### Tuning the electronic permittivity of BeTe (wurtzite) by biaxial strain in the (0001) plane

The task in this entry is to find the biaxial strain in the (0001) plane at which the electronic permittivity of BeTe (wurtzite) comes to 7.60, with a tolerance of 0.01. I use PBEsol in the unnamed code. Calculations can be done at -2.25, -1.5, -0.75 and 0 % and at no other settings.

I start at 0 % and obtain 7.49.

The first run used a setting at one end of the available range, and its result was too low. Only the settings on one side of it are left, so I run -1.5 % next. It gives 7.56.

A linear estimate from the last two runs puts the target near -2.36 %. I run at -2.25 %, the closest available setting, and get 7.60.

This result lies close enough to 7.60, and the search ends after three runs.